Finding the pressure that gives PbTe (rock salt) a chosen volume per atom

Sought: the pressure at which PbTe (rock salt) has a volume per atom of 34.6 Å³, within 0.2 Å³. Calculations with PBEsol in the unnamed code. Only the settings -2, -1, 0, 3, 7, 15, 50, 75 and 100 GPa are available for runs.

First run at 0 GPa gives 33.4 Å³. Current value: too low. Because pressure lowers the volume per atom, the search moves to −2 GPa and obtains 35.1 Å³. A straight line through the last two runs reaches the target at about −1.4 GPa. The nearest available setting, −1 GPa, gives 34.2 Å³. Neither −2 GPa nor −1 GPa, the two settings whose results enclose 34.6 Å³, is within tolerance. −1 GPa is closer, giving 34.2 Å³. A straight line between them places the target at approximately −1.4 GPa.